At which share of In replaced by Al does the mean nearest-neighbour distance of In3AsP2 (Cm) reach 2.4263 Å, within 0.0050 Å? We answer this with a series of PBE calculations in GPAW 26.7.0. Runs were possible at 0, 33.3, 66.7, 83.3 and 100 % and at no other settings, which limits the question to these points.

We begin at 66.7 %, which yields 2.4360 Å. This is too high, and a single run does not show which way to go, so a second run is made at 100 %. It gives 2.4005 Å. Following a linear estimate of about 76 % from the last two runs, we take the closest available setting, 83.3 %, which gives 2.4229 Å. The result falls within the tolerance, which ends the search after three runs.

The following table summarizes each of the runs described above, listed in the order they were made.

\begin{tabular}{lr}
\hline
share replaced (\%) & mean nearest-neighbour distance (Å) \\
\hline
66.7 & 2.4360 \\
100 & 2.4005 \\
83.3 & 2.4229 \\
\hline
\end{tabular}